**Finding the pressure at which InAg2Au (Heusler) reaches a target lattice parameter a**

At what pressure does InAg2Au (Heusler) reach a lattice parameter a of 6.588 Å, within 0.010 Å? Calculations with MACE-MPA-0 in MACE can answer that, as follows. Of all the settings one might want, only 0, 3, 6 and 12 GPa can actually be computed.

I started at 0 GPa, which gives 6.722 Å.

The value so far is too high. Since pressure usually shortens the lattice parameters, the next setting to try is 3 GPa, which gives 6.649 Å.

A linear estimate based on the last two runs suggests 5.5 GPa. The closest setting is 6 GPa, and the calculation there gives 6.590 Å.

That is within tolerance of the target, so the search stops here.